Finding the strain along [110] under uniaxial stress at which LaCu2Si2 (I4/mmm) reaches a chosen density

Using VASP with r2SCAN, several runs were made to find the strain along [110] under uniaxial stress at which LaCu2Si2 (I4/mmm) has a density of 6.24 g/cm³, allowing a difference of 0.01 g/cm³. Calculations can only be carried out at the following settings: 0, +1.5, +3 and +4.5 %.

Starting at 0 %, the calculated value is 6.29 g/cm³. At this stage the value is too high. Since stretching a crystal usually lowers its density, the search moved to +3 %, and the calculation there gave 6.21 g/cm³. From the last two runs, a straight line would reach the target near +1.9 %. Since the nearest available setting is +1.5 %, the next run uses it and gives 6.24 g/cm³. This meets the target of 6.24 g/cm³ within the tolerance, and the search ends.

All of these runs are collected in the following table, in the order they were carried out.

```
strain (%)  density (g/cm³)
0                      6.29
3                      6.21
1.5                    6.24
```